This section describes a search over 9 crystals of space group P4/nmm that contain germanium. The target is a minimum optical phonon frequency of 78.16 cm⁻¹, with a tolerance of 2.00 cm⁻¹, and each minimum optical phonon frequency is computed with PBEsol in VASP 6.6.1, one candidate at a time. Each candidate's mean atomic mass is already available and is shown in the table.

```
candidate  mean atomic mass (u)
VSiGe                     50.55
WSiGe                     94.85
NiRuGe                    77.46
ZrPtGe2                  107.89
NiPtGe                   108.80
HfGeS                     94.39
ZrCoGe2                   73.85
TaSiGe                    93.89
MnZnGe                    64.32
```

In crystals of space group P4/nmm that contain germanium, as earlier results show, the minimum optical phonon frequency mostly decreases as the mean atomic mass becomes higher. This served as our guide in the search.

The first candidate is NiRuGe, and its minimum optical phonon frequency comes out as 93.10 cm⁻¹. To bring the value down, we take TaSiGe, which has a higher mean atomic mass (93.89 u). This gives 122.09 cm⁻¹. Here the result for TaSiGe went against the trend in mean atomic mass, moving away from the target. We take this into account and continue. Since the value is too high, the next choice is NiPtGe, with a higher mean atomic mass of 108.80 u. Its result is 72.77 cm⁻¹. A linear estimate from the last two results gives a mean atomic mass of about 107.17 u. The closest remaining candidate is ZrPtGe2, at 107.89 u. It gives 79.51 cm⁻¹. This crystal is the one the search was after. Finding it took four runs in total.